Biaxial strain in the (001) plane and the density of Cd4TeSe2S (Pm)

The aim was to find the biaxial strain in the (001) plane at which the density of Cd4TeSe2S (Pm) reached 5.563 g/cm³, within 0.010 g/cm³. Each run was a PBEsol calculation in VASP. Only -2, -1, 0, +1 and +2 % were available as settings for the runs.

The first calculation was done at -2 % and gave 5.645 g/cm³. The last value was too high. The next setting, -1 %, was taken from the side indicated by the fact that stretching a crystal usually lowers its density, and the run gave 5.594 g/cm³.

The straight line through the two latest points met the target at about -0.4 %. At 0 %, the nearest available setting, the result was 5.544 g/cm³. The search ended without a match. Settings -1 % and 0 % are neighbours, and their results bracketed 5.563 g/cm³, yet both fell outside the tolerance. 0 % came closest at 5.544 g/cm³, and linear interpolation placed the target near -0.4 %.

The table below lists all runs described above, in the order in which they were made.

| strain (%) | density (g/cm³) |
|---|---|
| -2 | 5.645 |
| -1 | 5.594 |
| 0 | 5.544 |